At which strain along [110] under uniaxial stress does the mean nearest-neighbour distance of SrNbO3 (cubic perovskite) come to 2.188 Å, within 0.001 Å? PBE calculations in Quantum ESPRESSO were used to find out. Runs were possible only at -1.5, -1, -0.5 and 0 %.

A first calculation at −1 % returned 2.192 Å.

The last result was too high. The next setting, −1.5 %, was chosen on the side indicated by the fact that stretching a crystal usually moves its atoms apart. It gave 2.188 Å.

This satisfied the target value, 2.188 Å, within the tolerance. The search was stopped after two runs.